This report covers a search for the shear strain between [100] and [010] that gives YSc2InN4 (P2/m) a minimum direct gap of 1.17 eV within 0.01 eV, based on r2SCAN+D3(BJ) calculations in the unnamed plane-wave code. The search is confined to 0, +1.5, +3 and +4.5 %, since runs are possible at these settings only.

The initial calculation is made at 0 % and returns 1.19 eV.

With +3 %, the next run gives 1.14 eV. This follows from the first run, which used the outermost setting and returned a value that was too high, so only one side of the range was left to search.

By a linear estimate the target lies at about +1.2 %. The nearest setting, +1.5 %, is run next and gives 1.17 eV.

This agrees with the target within tolerance, which ends the search.

The runs described above are listed below in the order in which they were carried out.

| strain (%) | minimum direct gap (eV) |
|---|---|
| 0 | 1.19 |
| 3 | 1.14 |
| 1.5 | 1.17 |